**Search over biaxial strain in the (10-10) plane for a set density of Be (hcp)**

The question is which biaxial strain in the (10-10) plane brings the density of Be (hcp) to 1.914 g/cm³, within 0.005 g/cm³. Calculations with PBEsol in Quantum ESPRESSO answer it. Runs are possible only at -1.5, -0.75, 0, +0.75 and +1.5 %.

Run one is at +1.5 %. It gives 1.862 g/cm³. So far the result is too low. Since stretching a crystal usually lowers its density, the next setting is +0.75 %. It gave 1.887 g/cm³. Fitting a straight line to the last two points puts the target at about -0.06 %. The run at 0 %, the nearest option, gives 1.912 g/cm³. This matches the target within the tolerance. The search ends here.